### Finding the biaxial strain in the (100) plane that gives WSeS (Cm) a set band gap

VASP calculations with PBE+D3(BJ) guide the search. The target is a band gap of 0.831 eV for WSeS (Cm), within 0.007 eV. We vary the biaxial strain in the (100) plane. We restrict the search to the settings we can compute, which are -1.6, -0.8, 0, +0.8 and +1.6 %.

At +1.6 % the calculation gives 0.703 eV. With the first run placed at the extreme end of the range and its result too low, the search could only move in one direction. 0 % was therefore tried next, giving 0.832 eV. This is close enough. We end the search here.